The aim is to find, among 8 crystals with the rock-salt structure, one with a density of 5.4 g/cm³ (tolerance 0.1 g/cm³). Each candidate is calculated in turn with rigid-ion Morse in LAMMPS.

Each candidate with its known mean atomic mass:

```
candidate  mean atomic mass (u)
CaO                       28.04
NiO                       37.35
ZnO                       40.69
BaO                       76.66
MnO                       35.47
SrO                       51.81
CoO                       37.47
MgO                       20.15
```

For crystals with the rock-salt structure, earlier results mostly pair a higher mean atomic mass with a higher density, and this guides the search.

The search begins with CoO, at 6.5 g/cm³. Too high. Next is CaO, with the lower mean atomic mass of 28.04 u, giving 3.4 g/cm³. The last two results, joined by a straight line, suggest a mean atomic mass of roughly 34.12 u. The remaining candidate nearest to it, MnO at 35.47 u, yields 5.4 g/cm³. That matches 5.4 g/cm³ within tolerance, and this crystal is the one looked for, found after three runs.